We want to know at which biaxial strain in the (10-10) plane the mean nearest-neighbour distance of ZnS (P6_3mc) reaches 2.3613 Å, within 0.0010 Å. We answer this with PBE calculations in VASP. Runs are available at -3, -1.5, 0, +1.5 and +3 % and at no other settings.

At +1.5 %, the starting point, the calculation yields 2.3632 Å. The value obtained so far is too high. Since stretching a crystal usually moves its atoms apart, the next run uses 0 %, which gives 2.3578 Å. No setting reaches the target of 2.3613 Å. It lies between the results for the neighbouring settings 0 % and +1.5 %, but neither is within the tolerance. The closest is +1.5 %, with 2.3632 Å. A straight line between the two results would reach the target at about +1.0 %.